**Screening of crystals that contain oxygen by minimum direct gap**

The question addressed was which of 9 crystals that contain oxygen would have a minimum direct gap of 2.551 eV with a tolerance of 0.090 eV. Calculations with r2SCAN in GPAW 26.7.0 were performed on one candidate at a time. The table below gives the formation energy of every candidate, as known from previous calculations.

| candidate | structure | formation energy (eV/atom) |
|---|---|---|
| Mg2GePbO4 | Cm | -1.7802 |
| Hf4Ti2SiGeO16 | P-4m2 | -3.2620 |
| CaHgC2O6 | R-3 | -1.7536 |
| BaZrAl2O6 | I-42m | -3.1395 |
| Cu2O | Fd-3m | -0.2365 |
| HfSnO4 | P2_1/c | -2.7937 |
| Cs2O | R-3m | -1.1088 |
| Nb2VPO10 | Pm | -2.3895 |
| Si2GeSnO8 | Pmmm | -2.1635 |

The choice of candidates was guided by earlier results for crystals that contain oxygen, in which the minimum direct gap was mostly smaller where the formation energy was higher.

The first candidate was HfSnO4, whose minimum direct gap came out as 3.354 eV.

To lower the result, a candidate with a higher formation energy was selected, namely Mg2GePbO4 (-1.7802 eV/atom). It gave 2.018 eV.

A straight line through the last two results put the target at a formation energy of about -2.1845 eV/atom. Of the candidates left, Si2GeSnO8 came nearest, at -2.1635 eV/atom, and it gave 3.218 eV.

After three runs, the search was closed without a result. The rule that guided it, applied to the values already obtained, called for a formation energy between -2.1635 eV/atom and -1.7802 eV/atom. No candidate that remained untried fell within these bounds, and the nearest value found was 2.018 eV, for Mg2GePbO4.